On the strain along [100] under uniaxial stress required for a given volume per atom of In3SbAsP (Pm)

This section seeks the strain along [100] under uniaxial stress that brings the volume per atom of In3SbAsP (Pm) to 28.957 Å³ within 0.020 Å³, using a series of PBEsol calculations in VASP 6.6.1. The set of settings at which calculations were possible is limited to -3.6, -2.4, -1.2 and 0 %.

The search begins at -3.6 %, where the value obtained is 28.810 Å³.

At this stage the result is too low. It is known that stretching a crystal usually gives it more volume, and the search therefore moves to -1.2 %. This setting gives 29.090 Å³.

A straight line through the last two results reaches the target at about -2.3 %. The nearest available setting is -2.4 %, which gives 28.960 Å³.

This value meets the target of 28.957 Å³ within the tolerance, so no further runs are required.